**Picking one of the crystals of space group F222 by its Drude plasma energy**

Among 13 crystals of space group F222, we want one whose Drude plasma energy is 3.320 eV, within 0.080 eV. The Drude plasma energy comes from PBEsol calculations in the unnamed code, one crystal at a time.

For each candidate, the volume per atom is known from earlier work. Here are the values.

```
candidate   volume per atom (Å³)
TiNbSi2Ge2                 14.88
TiSiGe                     14.63
TiWSi2Ge2                  14.33
TiTaSi4                    14.05
TaSiGe                     15.15
HfTiSi2Ge2                 15.60
ZrTiSi2Ge2                 15.84
TiMoSi4                    13.50
TiTaSi2Ge2                 14.83
TiVSi2Ge2                  13.94
MoSiGe                     14.05
ZrTiSi4                    15.07
TiNbSi4                    14.10
```

Among crystals of space group F222, the Drude plasma energy is mostly higher where the volume per atom is larger. This is known from earlier results. We choose candidates with it in mind. We start with HfTiSi2Ge2. Its Drude plasma energy comes out as 5.261 eV. The value is above the target. So the next crystal should have a smaller volume per atom. TiTaSi4 has 14.05 Å³, and it gives 4.297 eV. Too high. We move to a smaller volume per atom and choose TiMoSi4, whose volume per atom is 13.50 Å³. The result is 3.341 eV. This matches the target of 3.320 eV. The search ends here.